A wanted lattice parameter a for Si3GeSnC3 (Pm): finding the right pressure

For Si3GeSnC3 (Pm), a lattice parameter a of 5.5360 Å is wanted, with a tolerance of 0.0050 Å. The pressure is changed from run to run, and the lattice parameter a is calculated each time with LDA in VASP 6.6.1. Calculations can be run only at the following settings: 0, 2.5, 5, 7.5 and 10 GPa.

The first run is made at 0 GPa, and a value of 5.6319 Å is obtained. So far the result is too high. It is known that pressure usually shortens the lattice parameters. Accordingly, 2.5 GPa is tried next, and 5.6047 Å is obtained.

The direction of the last step was correct, but a larger change is needed. The calculation is therefore repeated at 7.5 GPa, and 5.5584 Å is found. By a linear estimate through the last two points, about 9.9 GPa would be needed. The run is therefore made at 10 GPa, the nearest available setting, and gives 5.5386 Å. This is within the tolerance, so the search is complete.